Among 12 single layers, I searched for one with an electron affinity within 0.080 eV of 3.915 eV, calculating the candidates one at a time with HSE06 in VASP. All calculations start from structures that I relaxed earlier with PBE.

The following table shows, for every candidate, the band gap known from earlier calculations.

| candidate | band gap (eV) |
|---|---|
| Y2Te2S | 1.354 |
| CdHgCl4 | 3.953 |
| ZnO | 2.210 |
| SrCdBr4 | 4.402 |
| BiI3 | 3.303 |
| ZrSn3Se8 | 0.885 |
| CdSnBr6 | 3.058 |
| Hf2Se3S | 1.387 |
| NiI2 | 2.438 |
| MnCl2 | 4.753 |
| Bi3Sb3Se8S | 1.139 |
| Sc4Se3S3 | 2.493 |

I relied on a trend seen in earlier results for single layers: where the band gap is larger, the electron affinity mostly falls.

My first calculation was for Y2Te2S. The result is 4.803 eV. Too high, so I looked for a larger band gap and took Sc4Se3S3 (2.493 eV). The result is 4.601 eV. That is too high, so I turned next to a crystal with a larger band gap: BiI3, whose band gap is 3.303 eV. It gives 3.909 eV. So this is the crystal that the search was meant to find, reached after three runs.